Finding the biaxial strain in the (001) plane that gives NaAlSi (P4/nmm) a set in-plane stress

For NaAlSi (P4/nmm), the biaxial strain in the (001) plane that gives an in-plane stress of -2.367 GPa, within 0.200 GPa, is sought with PBEsol calculations in VASP. Available settings for runs: -2, -1, +1 and +2 %, and none in between.

Run one: +2 %, with 1.979 GPa. It is known that more stretching needs more tensile stress. With the current value too high, the next setting is -1 %, giving -1.171 GPa.

A linear estimate from the last two runs puts the target near -2.1 %. The closest setting, -2 %, yields -2.440 GPa. That is close enough to -2.367 GPa, within tolerance, so no further run is made.